Finding the strain along [001] under uniaxial stress that gives FeNiPt2 (P4/mmm) a target density

The question is which strain along [001] under uniaxial stress brings the density of FeNiPt2 (P4/mmm) to 15.402 g/cm³ within 0.009 g/cm³. I calculate this with SevenNet-0 in SevenNet. I can give results for -2, -1, 0, +1 and +2 % only, since these are the settings at which runs are possible.

The run at 0 % comes first and gives 15.443 g/cm³. The value so far is too high. Since stretching a crystal usually lowers its density, I moved to +1 %, which gave 15.400 g/cm³.

With this, the search is done. The result is within the tolerance, and it took two runs. By interpolation between the runs, the value would be exactly 15.402 g/cm³ at about +0.95 %.